# Search among crystals that contain cobalt for a target density

The aim was to find, among 12 crystals that contain cobalt, one whose density is 11.46 g/cm³ to within 0.20 g/cm³. I used MACE-MPA-0 in MACE 0.3.16 and calculated one candidate at a time. The mean atomic mass of each candidate is already known and is listed below.

| candidate | structure | mean atomic mass (u) |
|---|---|---|
| Co3Cu2Ru | Pmmm | 67.49 |
| Fe3CoNiPt | P4mm | 80.04 |
| Co3Au | Cu3Au type | 93.44 |
| ScCo5 | P6/mmm | 56.60 |
| FeCoPd2 | Pmmm | 81.90 |
| CoPdSiGe | P2_1 | 66.52 |
| Fe2CoNi9 | Cmmm | 58.24 |
| TaNb5Co4Cu2 | I4/mmm | 84.03 |
| CoRu3 | P-6m2 | 90.54 |
| AlCo3 | P-3m1 | 50.95 |
| Al4CoNi3 | Pm | 42.87 |
| AlFe2Co3 | P-3m1 | 52.58 |

I relied on a trend seen in earlier results for crystals that contain cobalt: where the mean atomic mass is higher, the density is mostly higher as well. The first candidate is Co3Cu2Ru, and its density comes out as 9.45 g/cm³. The result lies below the target, so the next candidate was TaNb5Co4Cu2, with a higher mean atomic mass of 84.03 u. Its result is 9.60 g/cm³. Since the result is too low, the next candidate has a higher mean atomic mass. I chose Co3Au (93.44 u), which gives 12.23 g/cm³. A straight line through the last two results puts the target at a mean atomic mass of about 90.68 u. Of the remaining candidates, CoRu3 comes nearest, at 90.54 u. It gives 11.35 g/cm³. I therefore take this crystal as the answer to the search, after four runs in total.